Aim: a crystal among 9 sheets that contain sulfur with an electron affinity of 5.7 eV, within 0.1 eV. Method: rev-vdW-DF2 in VASP, one candidate at a time. Before starting, I collect the known band gap of each candidate from earlier calculations in a table.

```
candidate	form	band gap (eV)
As2S3	single layer	1.97
CdSnP2S6	2 layers	1.57
HfS3	single layer	1.07
HfSeS	3 layers	0.48
W2MoS6	single layer	1.75
GaInS3	2 layers	1.76
HfSn2Se5S	2 layers	0.28
WS3	single layer	1.06
MoS2	single layer	1.75
```

I guide the choice by a trend seen in earlier results for sheets that contain sulfur: those with a larger band gap mostly have a smaller electron affinity. I begin with MoS2 and obtain an electron affinity of 4.4 eV. The value is below the target. I move to HfSeS, whose band gap is smaller (0.48 eV), and obtain 5.4 eV. Too low. The next candidate has a smaller band gap: HfSn2Se5S (0.28 eV). The result is 5.8 eV. That matches the target of 5.7 eV within the tolerance, and I stop after three runs.